The aim is to determine at which pressure the electron mean free path at 300 K of NiSb (NiAs type) reaches 14.98 nm, within 0.30 nm. This is addressed with calculations at the PBEsol level in the unnamed plane-wave code. Calculations are available only at 0, 5, 10, 15 and 20 GPa.

A first calculation at 0 GPa yields 11.88 nm. A value that is too low at the very edge of the range leaves only one direction open. Accordingly, 5 GPa is tried next, with a result of 13.64 nm. A straight line through the last two runs reaches the target at about 8.8 GPa. The nearest available setting lies at 10 GPa, where the result is 15.17 nm. This is within the tolerance of the target, and the search ends here.